### Screening crystals of space group Fm-3m that contain calcium for a set value of elastic constant C12

Candidates from a set of 8 crystals of space group Fm-3m that contain calcium are calculated in turn, with PBE in GPAW 26.7.0, until one has an elastic constant C12 within 2 GPa of 11 GPa.

The table lists the formation energy of each candidate, taken from earlier calculations.

```
candidate   formation energy (eV/atom)
Rb2CaZnBr6                     -1.6401
SrCaSn2O6                      -2.1138
CaV2O6                         -2.3308
CaTa2O6                        -2.8944
CaNb2O6                        -2.7727
Cs2CaZnBr6                     -1.6807
CaSb2O6                        -1.6009
Sr7Ca                           0.0089
```

In earlier results for crystals of space group Fm-3m that contain calcium, the formation energy and the elastic constant C12 mostly move in opposite directions: a higher formation energy comes with a lower elastic constant C12. The search uses this.

Starting with SrCaSn2O6, the result is 77 GPa. The value lies above the target. Next comes CaSb2O6, which has a higher formation energy, namely -1.6009 eV/atom, and gives 56 GPa. A value above the target calls for a higher formation energy. The choice is Sr7Ca, whose formation energy is 0.0089 eV/atom, and its result is 11 GPa. The target was 11 GPa. This crystal meets it within the tolerance, so the search stops here.